We sought to identify which of 11 films that contain zinc has a surface energy of 0.543 J/m², to within 0.070 J/m², by calculating the surface energy of one candidate at a time with PBEsol+D3(BJ) in SIESTA 5.4.2. The table below gives the mean nearest-neighbour distance of every candidate as known from previous calculations.

| candidate | crystal structure | film | mean nearest-neighbour distance (Å) |
|---|---|---|---|
| Zn3SeS2(100) | Imm2 | 9.6 Å | 2.314 |
| ZnO(110) | rock salt | 9.0 Å | 2.052 |
| CdZnS2(11-20) | P3m1 | 3.9 Å | 2.323 |
| ZnHgF4(100) | Cmmm | 14.0 Å | 2.072 |
| ZnCdO2(100) | Pmn2_1 | 8.5 Å | 1.994 |
| MgZnO2(110) | P4/mmm | 12.7 Å | 2.103 |
| ZnCdSe2(11-20) | R3m | 4.1 Å | 2.448 |
| Zn2AsBr(11-20) | R3m | 6.1 Å | 2.403 |
| Mg4ZnO5(001) | Immm | 7.4 Å | 2.043 |
| ZnSe(110) | zinc blende | 8.0 Å | 2.418 |
| Zn3Cd2S5(11-20) | R3m | 5.9 Å | 2.333 |

Among films that contain zinc, earlier results show that a larger mean nearest-neighbour distance generally goes with a lower surface energy. This trend guided the choice of candidates.

The initial candidate was ZnSe(110), whose surface energy came out at 0.719 J/m². Since the value was too high, ZnCdSe2(11-20) was calculated next, its mean nearest-neighbour distance of 2.448 Å being larger. The result was 0.581 J/m². As the value lies within the tolerance, this is the crystal sought, found after two runs.